Search over strain along [001] under uniaxial stress for a target mean nearest-neighbour distance of Sr2ZrO4 (I4/mmm)

Calculations with rigid-ion Morse in LAMMPS are used to find the strain along [001] under uniaxial stress at which the mean nearest-neighbour distance of Sr2ZrO4 (I4/mmm) comes to 2.177 Å, within 0.001 Å. Runs are possible at -2.4, -1.6, -0.8 and 0 % and at no other settings.

A first run was made at 0 %, giving 2.191 Å. With the value so far being too high, the search is moved towards −0.8 %, because stretching a crystal usually moves its atoms apart. This run gives 2.184 Å. The linear estimate based on the last two runs is about −1.60 %. Since −1.6 % is the nearest available setting, it was chosen, giving 2.177 Å. This agrees with the target of 2.177 Å within the tolerance. The search is therefore completed, after three runs.